The goal is to find, among 10 crystals of space group R-3m, one with a mean nearest-neighbour distance of 2.8041 Å to within 0.0400 Å. We compute the mean nearest-neighbour distance candidate by candidate, using PET-OMat-S in UPET. For every candidate, we already know the mean atomic mass, listed here:

```
candidate	mean atomic mass (u)
NiRu3Si8	48.88
SiC	20.05
ZrAg	99.55
NaCuBr2	61.59
Ca2SeS	47.80
ZnGeN2	41.51
Na6SeC	28.62
MnFeCo3Ni3	57.96
La2BiSb	152.14
Ti3NbN4	36.57
```

Because earlier results for crystals of space group R-3m show a higher mean atomic mass mostly paired with a larger mean nearest-neighbour distance, the mean atomic mass guides which candidate to try.

Starting with ZnGeN2, we get a mean nearest-neighbour distance of 2.1020 Å.

This undershoots. The search turns to ZrAg, whose mean atomic mass is higher at 99.55 u. The result is 3.0194 Å.

The result exceeds the target, and the search turns to a lower mean atomic mass. The choice is MnFeCo3Ni3, at 57.96 u, which yields 2.4970 Å.

Below the target. Next is NaCuBr2, whose mean atomic mass is higher at 61.59 u, giving 2.7906 Å.

So this is the crystal we were looking for.